Here is the search for a density of 5.675 g/cm³, within 0.300 g/cm³, among 14 crystals of space group P3m1 that contain nitrogen. Each candidate was calculated in turn with PET-OMAD-S in UPET.

The mean atomic mass was already known for every candidate, as listed below.

```
candidate,mean atomic mass (u)
ScGa2N3,37.74
Al7BN8,19.48
Ga3AsPN,54.85
ZrPbBiN,130.35
ScAl2N3,23.49
Ta2NbVN4,70.22
HfTaNbN3,82.39
InPN2,43.45
HfV5CN5,42.94
Sc2TaNbN4,52.47
Ti2NbCN2,38.11
Ta2CN,96.98
ScIn2N3,52.77
YAlIn2N4,50.19
```

The guide here was a trend from earlier results for crystals of space group P3m1 that contain nitrogen, in which a higher mean atomic mass mostly comes with a higher density. Starting with HfTaNbN3, I got a density of 12.740 g/cm³. That is too high, so the next candidate needed a lower mean atomic mass: Al7BN8, with 19.48 u. It gave 3.257 g/cm³. A straight line through the last two results puts the target at a mean atomic mass of about 35.52 u. Of the candidates left, ScGa2N3 comes nearest (37.74 u), and it gave 5.092 g/cm³. The last two results, joined by a straight line, point to a mean atomic mass of about 43.54 u. Among those left, InPN2 is closest with 43.45 u. Its result was 5.142 g/cm³. That is too low, so the next candidate needed a higher mean atomic mass: YAlIn2N4, with 50.19 u. It gave 5.631 g/cm³. Since this is within the tolerance, this crystal is the answer, found after five runs.